For B7PN6 (I-4m2), we search for the biaxial strain in the (001) plane that brings the density to 3.382 g/cm³. A result within 0.005 g/cm³ counts as a match. The method is PBEsol, and the program is VASP. The runs are limited to 0, +0.75, +1.5 and +2.25 %.

The first run is at 0 %. It gives 3.450 g/cm³. The result was too high, so the setting had to change. From physics, stretching a crystal usually lowers its density. This points to +1.5 %, which gave 3.380 g/cm³. This is within the tolerance of the target, so the search ends. An interpolation between the runs puts the exact value of 3.382 g/cm³ at about +1.457 %.